### A crystal with the target mean nearest-neighbour distance among crystals that contain silicon

This entry records a search among 14 crystals that contain silicon for a mean nearest-neighbour distance of 2.444 Å, within 0.030 Å. I run PBEsol in the unnamed code for one candidate at a time. The mean atomic mass is already known for every candidate and is listed below.

```
candidate    structure  mean atomic mass (u)
ZrSi8SnC10         R3m                  27.7
SiGe7           Pmn2_1                  67.1
SiGe2SnO8         Immm                  35.0
Sr5V5Si6            Cm                  53.8
ZnFe2Co4Si      P4/nmm                  55.1
PdPtSi              Pm                 109.9
CoNiSiGe          P2_1                  54.6
Si7Ge3             R3m                  41.4
Co3PdSi8          C2/m                  42.3
MgSiAsP     I2_12_12_1                  39.6
CuSiSN          P6_3mc                  34.4
MnFeRhSi         F-43m                  60.4
Ni3RuSiGe3          Pm                  65.4
Lu2Si2O7        P2_1/m                  47.1
```

I rely on a trend seen in earlier results for crystals that contain silicon: those with a higher mean atomic mass mostly have a larger mean nearest-neighbour distance. The first run, on SiGe2SnO8, gives 1.849 Å. That is too low, so I take a crystal with a higher mean atomic mass: SiGe7, with 67.1 u. It gives 2.426 Å. So this is the one, found after two runs.